Calculations with PBEsol in VASP tell us at which biaxial strain in the (001) plane the maximum zone-centre phonon frequency without LO shift of LiC (Immm) equals 1869.4 cm⁻¹ within 2.0 cm⁻¹. Only the settings 0, +1.5, +3 and +4.5 % are available for a run, and the search stays within them.

At +4.5 %, the first calculation yields 1855.6 cm⁻¹.

The search starts at the end of the available range, but the value there is too low. As a result, every remaining candidate lies on one side, and +1.5 % comes next. It yields 1875.6 cm⁻¹.

Drawing a straight line through the last two results, we expect the target at about +2.4 %. The closest setting we can use is +3 %, which yields 1865.3 cm⁻¹.

Between +1.5 % and +3 %, which sit next to each other among the settings, the result crosses 1869.4 cm⁻¹. Neither value lies within the tolerance, so the search ends without a match. +3 % gives the nearest result, 1865.3 cm⁻¹. Interpolating linearly, the target falls at about +2.4 %.